Which of 11 films that contain silicon has a work function of 5.09 eV, within 0.05 eV? We calculate the work function for one candidate at a time with LDA in VASP 6.6.1. The table below collects the mean nearest-neighbour distance of the candidates from earlier calculations.

| candidate | crystal structure | film | mean nearest-neighbour distance (Å) |
|---|---|---|---|
| CoNiSiGe(010) | Pmc2_1 | 17.2 Å | 2.2479 |
| Mg2PtSi(10-10) | P6_3/mmc | 7.4 Å | 2.5204 |
| TiTaSi4(010) | P2_1/m | 5.3 Å | 2.4621 |
| CoPt2IrSi4(100) | – | 7 Å, Co at the surface | 2.2597 |
| CoNiSi2(010) | Pmn2_1 | 10.3 Å | 2.2411 |
| WSi2(001) | I4/mmm | 11.7 Å | 2.5469 |
| La2NiSi3(11-20) | P-6m2 | 6.0 Å | 2.5232 |
| SiPbO4(100) | Pmn2_1 | 9.0 Å | 1.8136 |
| NiPtSi2(110) | P4mm | 9.2 Å | 2.3298 |
| MgAl2InSi2(100) | Pmn2_1 | 7.9 Å | 2.6138 |
| Ni2SiGe(010) | Pmc2_1 | 11.2 Å | 2.2604 |

Earlier results for films that contain silicon show that those with a larger mean nearest-neighbour distance mostly have a smaller work function. This guides the choice of the next candidate. The search begins with TiTaSi4(010). Its work function comes out at 4.76 eV. Too low, so we turn to NiPtSi2(110), whose mean nearest-neighbour distance of 2.3298 Å is smaller. It gives 5.08 eV. That identifies the crystal in question, which ends the search after two runs.